The question is which biaxial strain in the (0001) plane brings the minimum direct gap of Zn2GeSnO6 (R3) to 1.317 eV within 0.001 eV. I calculate this with PBE in Quantum ESPRESSO 7.5. The available settings are -4.5, -3, -1.5 and 0 %, and I have no runs between them.

At -1.5 %, the first result is 1.273 eV. This is below the target, and one run does not show which way to move. A second run at -4.5 % gives 1.320 eV. The target lies between the results at -4.5 % and -1.5 %, so I try -3 %, which lies between them. It gives 1.317 eV. This result is within the tolerance, which ends the search after three runs.